Density of TiTaMo6 (P4/mmm) as a function of strain along [100] under uniaxial stress

For TiTaMo6 (P4/mmm), we look for the strain along [100] under uniaxial stress at which the density equals 10.342 g/cm³ within a tolerance of 0.005 g/cm³. The answer is found by running PBE calculations in VASP at several settings. The settings available for runs are 0, +1, +2 and +3 %, and each run uses exactly one of them.

Starting at 0 %, the value obtained is 10.411 g/cm³. The result up to here was too high. Given that stretching a crystal usually lowers its density, the appropriate next setting was +1 %, and it gave 10.377 g/cm³. A straight line through the last two runs reaches the target at about +2.0 %. The nearest available setting is +2 %, and the run there gives 10.341 g/cm³. This meets the target of 10.342 g/cm³ within the tolerance, and the search stopped after three runs in total.